# Reaching a target lattice parameter b in AlGa2P2N (Imm2) by varying the pressure

The question addressed by these PBE calculations in Quantum ESPRESSO 7.5 is at which pressure the lattice parameter b of AlGa2P2N (Imm2) equals 3.5564 Å, within a tolerance of 0.0080 Å. Only the settings 0, 5, 10 and 20 GPa were available for the runs.

The first run, at 0 GPa, gives 3.7087 Å. At this point the result is too high. It is known that pressure usually shortens the lattice parameters. This points the search toward 10 GPa, where the value is 3.6140 Å. A linear estimate from the last two results places the target near 16.1 GPa, so the next run is at 20 GPa, the closest available setting. It yields 3.5533 Å. This meets the target of 3.5564 Å within the tolerance, so the search stops after three runs.